Target: a mean nearest-neighbour distance of 2.584 Å, within 0.002 Å, for RuSb2 (Pnnm). Setting varied: thickness of a film with (010) faces. Method: PBEsol in VASP. The accessible settings are limited to 6.7, 10, 13.3 and 16.7 Å.

The first run, at 10 Å, gives 2.573 Å. The value lies below the target. With one point the direction is unknown, so a second run follows at 6.7 Å, giving 2.557 Å.

The last step went the wrong way. The next run, on the other side at 13.3 Å, gives 2.585 Å. The value falls within the tolerance, and no further runs are needed.